We are looking for a crystal among 9 crystals of space group I-4m2 whose band gap is 1.3 eV, give or take 0.1 eV. Each candidate is calculated separately with MS2 in VASP 6.6.1. The geometries come from an earlier relaxation with r2SCAN. We already know the mean atomic mass of all candidates. Here it is:

\begin{tabular}{lr}
\hline
candidate & mean atomic mass (u) \\
\hline
ScNbO4 & 33.64 \\
ScTaO4 & 48.32 \\
HfTiCN & 63.09 \\
Al2Ga3As5 & 63.77 \\
HfSnS4 & 70.91 \\
NbWO4 & 56.79 \\
Ga2InSb2As & 95.45 \\
AlGa2In2P5 & 55.09 \\
Ga2BAsP2 & 47.85 \\
\hline
\end{tabular}

Among crystals of space group I-4m2, a higher mean atomic mass mostly goes with a smaller band gap, according to earlier results. That helps us decide which candidate to try.

The search begins with ScNbO4. Its band gap is 2.3 eV. Since the result is too high, the next candidate should have a higher mean atomic mass. We take ScTaO4 (48.32 u) and get 2.9 eV. The result for ScTaO4 breaks the rule of thumb, a reminder that the mean atomic mass is not the only factor. The search continues. We are above the target. The next crystal, HfSnS4, has a higher mean atomic mass (70.91 u) and gives 1.3 eV. HfSnS4 gives 1.3 eV, close enough to 1.3 eV, so we stop here after three runs.